# Finding the share of C replaced by Si at which CN (Pnnm) reaches a set formation energy

Using PBEsol in VASP 6.6.1, runs at several settings of share of C replaced by Si are made until the formation energy of CN (Pnnm) lies within 0.02 eV/atom of 0.19 eV/atom. At settings other than 0, 25, 50, 75 and 100 %, no runs are possible.

To begin, 25 % is tried, giving 0.12 eV/atom. One run cannot tell which way raises the value, so the next is at 50 %. It gives -0.15 eV/atom. The last step went the wrong way, so the next run is at 0 %, on the other side. It gives 0.18 eV/atom. That result is close enough to the target of 0.19 eV/atom, and the search stops after three runs.